We want the strain along [100] under uniaxial stress at which the uniaxial stress of BaTiO3 (P4mm) reaches 2.4 GPa, within 0.5 GPa. PBEsol calculations in the unnamed plane-wave code answer this. We restrict the search to the settings we can compute, which are -2, -1, +1 and +2 %.

We start at -1 %. The result is -2.4 GPa.

Here more stretching needs more tensile stress. Our result is too low, so +1 % is the sensible next step. It yields 2.3 GPa. That is close enough to 2.4 GPa, and we stop here after two runs.